# On the thickness of a film with (110) faces at which AlN (zinc blende) attains a set electron affinity

For AlN (zinc blende), the thickness of a film with (110) faces is varied until the electron affinity equals 2.485 eV within 0.020 eV. All runs use r2SCAN in GPAW. Calculations are possible at 4.6, 9.3, 13.9 and 18.6 Å and at no other setting.

A first run at 13.9 Å gives 2.522 eV. The result exceeds the target. To learn the direction, a second run is made at 18.6 Å. It gives 2.473 eV. This is within the tolerance of the target, and the search ends.